# Finding the pressure that gives Al4Sb2AsP (Pm) the wanted lattice parameter b

Our question is this: which pressure brings the lattice parameter b of Al4Sb2AsP (Pm) to 4.1177 Å, to within 0.0040 Å? To find out, we run calculations with PBE in ABINIT 10.8.3. Only the settings 0, 1.5, 3 and 4.5 GPa can be used for the runs, so we have to pick from this list.

Our first run is at 0 GPa. It gives 4.1834 Å.
So far the value is too high. Here some physics helps: pressure usually shortens the lattice parameters. Following that, we try 1.5 GPa and get 4.1502 Å.
If we draw a straight line through the last two results, it hits the target at about 3.0 GPa. We run the nearest available setting, 3 GPa, and get 4.1204 Å.
We have hit the target of 4.1177 Å closely enough, so no more runs are needed. In total the search took three runs.